We seek the strain along [100] under uniaxial stress that brings the volume per atom of KInSeO (Pmm2) to 25.20 Å³, within 0.04 Å³, using PBEsol calculations in VASP. Only the settings -2.4, -1.2, 0, +1.2 and +2.4 % are available for calculation.

The first run is at +2.4 % and gives 25.93 Å³. It is known that stretching a crystal usually gives it more volume. With the value too high, the search moves to 0 %, which gives 25.55 Å³. Estimate (straight line, last two runs): -2.2 %. Available setting closest to it: -2.4 %, with 25.20 Å³. The result lies within the tolerance around the target 25.20 Å³. The search stops after three runs.

All runs described above are listed below in the order in which they were made.

| strain (%) | volume per atom (Å³) |
|---|---|
| 2.4 | 25.93 |
| 0 | 25.55 |
| -2.4 | 25.20 |